Our task is to find the biaxial strain in the (001) plane for which the volume per atom of TlSbO2 (P4mm) comes to 18.828 Å³, allowing a deviation of 0.020 Å³. The calculations are done with PBE+D3(BJ) in CP2K. Runs were not possible at arbitrary settings. We could use -2.25, -1.5, -0.75 and 0 % and no others.

At 0 %, the starting point, the calculation yields 19.064 Å³. The result so far is too high. Since stretching a crystal usually gives it more volume, the next setting should lie on the side that corrects this, so we ran −0.75 %, which gave 18.935 Å³.

From a linear estimate based on the last two runs, about −1.37 % should reach the target. The closest setting available is −1.5 %, giving 18.814 Å³. This result meets the target within the tolerance, so we stopped the search at this point.

The next table gathers the runs from this section in the sequence in which they were done.

```
strain (%)	volume per atom (Å³)
0	19.064
-0.75	18.935
-1.5	18.814
```